At what pressure does the mean nearest-neighbour distance of Li2TaNbO6 (R-3) reach 1.9631 Å, to within 0.0030 Å? We answer this with PBE calculations in VASP. Calculations are available only at 0, 2.5, 5 and 7.5 GPa, so the answer has to be one of these settings.

The search opens with a run at 0 GPa, which gives 1.9982 Å. With the value too high, the relevant fact is that pressure usually brings the atoms closer together. Accordingly the next run uses 5 GPa, giving 1.9648 Å. Since this is within the tolerance of the target value, the search is complete after two runs.